## Tuning the film height of Al5InTe3Se3 (single layer) by biaxial strain in its plane

We searched for the biaxial strain in its plane that brings the film height of Al5InTe3Se3 (single layer) to 5.10 Å within 0.01 Å, calculating each setting with MACE-MPA-0 in MACE 0.3.16. Calculations are available only at 0, +1, +2 and +4 %, so the answer is limited to these settings.

The first run, at 0 %, gives 5.20 Å. With the first run at an extreme setting giving too high a value, there was only one way to go, and +1 % was run next, giving 5.15 Å.

A straight line through the last two runs reaches the target at about +2.0 %. The nearest available setting is +2 %, which gives 5.10 Å. The target, 5.10 Å, is thus reached within the tolerance after three runs, and the search ends.